Using PET-OMat-S in UPET 0.3.1, we calculate the Young's modulus of 16 crystals of space group P-3m1 one by one until a value of 188.86 GPa, within 10.00 GPa, is found. The mean nearest-neighbour distance of each candidate is known from earlier calculations and is listed in the following table.

| candidate | mean nearest-neighbour distance (Å) |
|---|---|
| MgVAsP | 2.5263 |
| TiNb3Al2Ru6 | 2.6751 |
| CoCu2Au3Sn6 | 2.6718 |
| TiNbCrN3 | 2.1059 |
| Mg4ZnCdO6 | 2.1572 |
| HfNbN2 | 2.2363 |
| Ni3RuSi2 | 2.3683 |
| LaScAl2O6 | 1.9462 |
| InFe2Rh3 | 2.6041 |
| MnCuTe2 | 2.8029 |
| MgCd2Se2S | 2.7688 |
| Sc2HfN3 | 2.2421 |
| Ti3Al2W3C4 | 2.2321 |
| CoRu4 | 2.5973 |
| Co2PdSi6 | 2.3112 |
| ZrV2N3 | 2.1253 |

For crystals of space group P-3m1, earlier results indicate that the Young's modulus is mostly lower when the mean nearest-neighbour distance is larger. The search makes use of this.

The first candidate is InFe2Rh3, with a Young's modulus of 165.89 GPa.

The result lies below the target. Moving to a smaller mean nearest-neighbour distance, we calculate MgVAsP (mean nearest-neighbour distance 2.5263 Å) and find 100.23 GPa.

Against the expected trend, MgVAsP moves the result away from the target, which shows that the mean nearest-neighbour distance is not all that counts. We continue the search. With the result below the target, we continue with Co2PdSi6, whose mean nearest-neighbour distance is smaller at 2.3112 Å. It gives 124.17 GPa.

The value falls short of the target, so we turn to a smaller mean nearest-neighbour distance and calculate Mg4ZnCdO6 (2.1572 Å), which yields 190.08 GPa.

This crystal matches the target of 188.86 GPa within the tolerance and is the one that was looked for.